# Screen of crystals that contain cobalt by net spin moment per atom

For 12 crystals that contain cobalt, the question is which one has a net spin moment per atom of 0.52 μB, give or take 0.07 μB. The net spin moment per atom of each candidate is calculated in turn with MS2 in VASP. These calculations start from structures that had already been relaxed with PBE. Listed below is the density of states near the Fermi level of the candidates, as found in earlier calculations.

| candidate | DOS within 0.2 eV of the Fermi level (states/eV per atom) |
|---|---|
| FeCo (CsCl type) | 0.472 |
| CoNiRu2Si4 (Pm) | 0.204 |
| AlCo2Ni (P-6m2) | 0.700 |
| FeCo3 (Cu3Au type) | 0.640 |
| MnCoB2 (Pmn2_1) | 0.429 |
| CoNi2PtB2 (Fmm2) | 0.591 |
| Co6WMo (P-6m2) | 0.572 |
| AlCo2Cu (P-6m2) | 0.440 |
| Nb2Co3Ag (R-3m) | 1.018 |
| CoIrSiGe (Pmm2) | 0.408 |
| Al2CoNi (P4/mmm) | 0.274 |
| AlCo2Ag (P-6m2) | 0.509 |

Earlier results for crystals that contain cobalt show that those with a higher density of states near the Fermi level mostly have a larger net spin moment per atom. This guides the choice of candidates. Starting with CoIrSiGe, the calculation gives 0.19 μB. With the result too low, AlCo2Ag follows, having a higher density of states near the Fermi level of 0.509 states/eV per atom. It gives 0.72 μB. A straight line through the last two results puts the target at a density of states near the Fermi level of about 0.471 states/eV per atom. Of the remaining candidates, FeCo comes nearest (0.472 states/eV per atom), and it gives 2.37 μB. The result for FeCo moved away from the target, against the rule of thumb, so density of states near the Fermi level is not all that counts. The search goes on. Since the value is above the target, a candidate with a lower density of states near the Fermi level is chosen: MnCoB2, at 0.429 states/eV per atom. Its result is 0.50 μB. That makes it the crystal sought, and the search stops after four runs.